### Progress report: searching crystals that contain lithium for a given minimum direct gap

The task is to find, among 9 crystals that contain lithium, a crystal whose minimum direct gap is 2.9 eV to within 0.1 eV. Each candidate is calculated separately using VASP with PBE. The mean atomic mass of each candidate is already known and is listed below.

```
candidate,mean atomic mass (u)
LiInSe2 (Pna2_1),69.9
Li2Ta2PbO7 (I4/mmm),57.9
LiMg6GaO8 (P4/mmm),21.9
Li3AsTe4 (I-42m),75.8
Li2CO3 (P6_3/m),12.3
NaLiLa2Se4 (P4/mmm),78.0
LiInO2 (Cmmm),38.4
LiCuBr2 (P4/mmm),57.6
SrLi4S2Br2 (P4/mmm),37.7
```

Earlier results for crystals that contain lithium show that those with a higher mean atomic mass mostly have a smaller minimum direct gap, and I used this to guide my choice. First I calculated NaLiLa2Se4, and the minimum direct gap is 0.7 eV. The value is too low. So the next pick is LiInO2, whose mean atomic mass is lower, at 38.4 u. It gives 1.4 eV. Since the result is too low, I moved to LiMg6GaO8, whose mean atomic mass is lower at 21.9 u. The result is 2.9 eV. This crystal meets the target of 2.9 eV, and I stopped the search here.